A target ionisation energy among films that contain tellurium

Here 10 films that contain tellurium are searched for an ionisation energy of 4.93 eV, within 0.05 eV, with one candidate at a time calculated by PBEsol in Quantum ESPRESSO 7.5. The table below summarises the band gap of the candidates, known from earlier calculations.

```
candidate        crystal structure                     film  band gap (eV)
MgTe(11-20)               wurtzite                   11.4 Å            2.6
HgTe(11-20)               wurtzite                   11.5 Å            0.6
LaTeF(100)                  P4/nmm                   10.6 Å            1.2
BaLiTeF(100)                P4/nmm                    4.5 Å            2.2
Zn5Te4Se(100)                 Imm2                    4.2 Å            2.4
AgBiTeO(100)                P4/nmm                    4.1 Å            0.4
Sc2GeTe4(100)                I-4m2                    8.7 Å            0.5
Cd3TeSe2(11-20)               P3m1                    4.4 Å            1.9
Na3PTeS3(001)                    –  14 Å, Te at the surface            1.6
MnCdTe2(11-20)                P3m1                    6.8 Å            0.4
```

For films that contain tellurium, earlier results indicate that the ionisation energy is mostly higher where the band gap is larger. The search uses this as a guide. The first candidate is Cd3TeSe2(11-20), and its ionisation energy comes out as 5.59 eV. With the result above the target, HgTe(11-20) is chosen for its smaller band gap of 0.6 eV. It gives 4.95 eV. The crystal thus meets the target within the tolerance, and the search ended.